**Search among crystals that contain titanium for a given effective electron mass**

Sought: a crystal, out of 8 crystals that contain titanium, whose effective electron mass is within 0.020 mₑ of 0.253 mₑ. Method: LDA. Program: VASP 6.6.1. One candidate per run.

The candidates and their minimum direct gap, taken from earlier calculations:

<table>
<tr><th>candidate</th><th>structure</th><th>minimum direct gap (eV)</th></tr>
<tr><td>SrTi2PbO6</td><td>P4/mmm</td><td>2.021</td></tr>
<tr><td>Sr2CaTi3O9</td><td>Cmmm</td><td>2.151</td></tr>
<tr><td>ZrTi2Pb3O9</td><td>Cmmm</td><td>1.992</td></tr>
<tr><td>HfTiGe2O6</td><td>P4/mmm</td><td>1.628</td></tr>
<tr><td>BaSrZrTiO6</td><td>Pmmm</td><td>2.386</td></tr>
<tr><td>HfTiGe2O6</td><td>Fm-3m</td><td>1.776</td></tr>
<tr><td>Ba2TiSnO6</td><td>Pmm2</td><td>2.605</td></tr>
<tr><td>SrTiSnPbO6</td><td>I-4</td><td>2.897</td></tr>
</table>

Among crystals that contain titanium, a larger minimum direct gap mostly goes with a larger effective electron mass, according to earlier results. The choice of the next candidate follows this trend.

Run 1: Ba2TiSnO6, effective electron mass 1.147 mₑ. The value is above the target. The next candidate, HfTiGe2O6 (Fm-3m), has a smaller minimum direct gap (1.776 eV) and gives 0.273 mₑ. This meets the target within the tolerance, and the search among the crystals ends here.